Among 17 crystals that contain tin, one with a Fermi velocity of 11.908 ×10⁵ m/s, within 0.400 ×10⁵ m/s, is to be found. Candidates are calculated one by one with PBEsol in GPAW.

The table below lists the mean nearest-neighbour distance for each candidate, taken from earlier calculations.

| candidate | structure | mean nearest-neighbour distance (Å) |
|---|---|---|
| LiMgPtSn | F-43m | 2.78 |
| Sn2NCl | P-4m2 | 2.36 |
| ZnNiSn2 | P-3m1 | 2.55 |
| SiSnPbC | P3m1 | 2.23 |
| Sn3C | P3m1 | 2.35 |
| SnPb | P2/c | 3.04 |
| NiAu2Sn | Heusler | 2.78 |
| TiFe2Sn | Heusler | 2.58 |
| Co2CuSn | Heusler | 2.54 |
| SnPb | CsCl type | 3.31 |
| Rh2IrSn | I4/mmm | 2.76 |
| RhSn | NiAs type | 2.67 |
| AgSn | R-3m | 2.92 |
| SnP | P-3m1 | 2.42 |
| CuAgAuSn | F-43m | 2.81 |
| Ni2AgSn | Heusler | 2.64 |
| ZrVSnC | P3m1 | 2.17 |

Earlier calculations on crystals that contain tin show that the Fermi velocity mostly increases with the mean nearest-neighbour distance. This rule, which we apply only to crystals that contain tin, guides the choice.

Our first choice is Co2CuSn, which gives 2.504 ×10⁵ m/s. We are below the target, so we move to SnPb (CsCl type), with a larger mean nearest-neighbour distance of 3.31 Å. Its result is 11.993 ×10⁵ m/s. This crystal meets the requirement, and we stop here after two runs.